## Which of the crystals of space group I4/mmm has the wanted basal-plane phonon-limited resistivity at 300 K?

Using PBEsol in the unnamed plane-wave code, we calculate the basal-plane phonon-limited resistivity at 300 K of 8 crystals of space group I4/mmm one at a time until one comes to 11.9 μΩ cm, within 0.9 μΩ cm. The table below gives the Drude plasma energy for each candidate, as obtained in earlier calculations.

| candidate | Drude plasma energy (eV) |
|---|---|
| LaIr2Si2 | 4.01 |
| TiH2 | 3.18 |
| ZrH2 | 3.73 |
| InAg3 | 8.64 |
| Au | 8.92 |
| CaCu2Si2 | 5.90 |
| Cu2Pd | 6.57 |
| NbW2 | 7.14 |

Among crystals of space group I4/mmm, a higher Drude plasma energy has mostly gone together with a lower basal-plane phonon-limited resistivity at 300 K in earlier results. This helps us decide which candidate to try.

Our first choice is Au. Its basal-plane phonon-limited resistivity at 300 K is 2.4 μΩ cm. Too low, so we move to a lower Drude plasma energy and try NbW2 (7.14 eV). Its result is 3.2 μΩ cm. Since this falls short, the next candidate should have a lower Drude plasma energy. We take CaCu2Si2, with 5.90 eV, and get 9.6 μΩ cm. To bring the result up, we choose LaIr2Si2, whose Drude plasma energy is lower at 4.01 eV. The calculation gives 34.0 μΩ cm. No untried candidate has a Drude plasma energy between 4.01 eV and 5.90 eV, which is where the results so far and the search rule place the wanted crystal. The search therefore closes here, after four runs, with CaCu2Si2's 9.6 μΩ cm as the closest result.